**Thickness of a film with (110) faces and the ionisation energy of ZnTe (zinc blende)**

For ZnTe (zinc blende), the question was at which thickness of a film with (110) faces its ionisation energy would equal 5.237 eV, within 0.008 eV. It was answered with PBE calculations run in Quantum ESPRESSO. The calculations could be set up only at the following settings: 4.4, 6.6, 8.7 and 10.9 Å.

A first run was made at 10.9 Å, giving 5.197 eV. Starting from an extreme setting gave a value that was too low. With every remaining setting on one side, 6.6 Å was tried next, and the result was 5.255 eV. The target was enclosed by the results at 6.6 Å and 10.9 Å, and 8.7 Å, lying between them, came next. The value there was 5.236 eV. That value was close enough to 5.237 eV, and the search stopped there, having taken three runs.